### Selecting from crystals of space group Imm2 for a required minimum direct gap

Among 11 crystals of space group Imm2, we search for one whose minimum direct gap is 0.94 eV within 0.08 eV. The candidates are calculated one by one with PBEsol, using GPAW 26.7.0. For each candidate, the mean nearest-neighbour distance from earlier calculations is listed here.

```
candidate    mean nearest-neighbour distance (Å)
AlIn2N3                                    1.983
MgZn2S3                                    2.340
Zn5Te2Se3                                  2.472
Zn2HgS3                                    2.354
Zn5Te4Se                                   2.551
ZnSiO3                                     1.836
Al2BSbAs2                                  2.248
Zn2CdS3                                    2.350
AlIn2P3                                    2.424
LaLuAl2O6                                  1.978
Al2GaIn2As5                                2.493
```

In crystals of space group Imm2, as earlier results show, the minimum direct gap mostly decreases as the mean nearest-neighbour distance becomes larger. This served as our guide in the search.

We start with ZnSiO3, which gives 2.51 eV. The result is above the target. We therefore pick Al2BSbAs2, whose mean nearest-neighbour distance is larger at 2.248 Å, and obtain 1.33 eV. The next candidate is chosen with a straight line through the last two results, which meets the target at a mean nearest-neighbour distance of about 2.384 Å. This is closest to Zn2HgS3 (2.354 Å), which gives 0.94 eV. This is the crystal we were looking for, so the search ends here.